### Selection of crystals of space group I4/mmm by mean nearest-neighbour distance

Among 12 crystals of space group I4/mmm, one is sought whose mean nearest-neighbour distance lies within 0.040 Å of 2.811 Å. Candidates are calculated one after the other, using PBE in Quantum ESPRESSO 7.5. The mean atomic mass is available for all candidates before the search. The list follows.

```
candidate  mean atomic mass (u)
Nb2V3C5                      40
Mg5Zn2O7                     26
Sr2CrO4                      42
TaSi2                        79
Cd3Br4F2                     77
AuPdSn                      141
Ca4ZnO5                      31
MgC2                         16
VSi2                         36
CaC2                         21
SrC2                         37
MnFe3Ni4                     57
```

Earlier data on crystals of space group I4/mmm link the mean atomic mass to the mean nearest-neighbour distance. A higher mean atomic mass there mostly means a larger mean nearest-neighbour distance. This directs the search.

First candidate: Cd3Br4F2, with a mean nearest-neighbour distance of 2.446 Å.

Too low. TaSi2 is chosen next for its higher mean atomic mass of 79 u. The result is 2.687 Å.

The result is below the target. The next candidate should have a higher mean atomic mass. AuPdSn, at 141 u, gives 2.791 Å.

This is within tolerance. The search ends with AuPdSn, at 2.791 Å, after three runs.